## Which biaxial strain in the (111) plane gives Mn2ZnTe4 (spinel) the wanted volume per atom

Calculations with PBE in GPAW determine at which biaxial strain in the (111) plane the volume per atom of Mn2ZnTe4 (spinel) reaches 27.368 Å³, to within 0.050 Å³. Only the settings -1.5, -0.75, 0, +0.75 and +1.5 % can be computed.

The first run, at 0 %, gives 27.099 Å³. The current value is too low, and stretching a crystal usually gives it more volume. This points to +0.75 % as the next setting. It gives 27.340 Å³. That result meets the target of 27.368 Å³ within the tolerance. The search stops after two runs.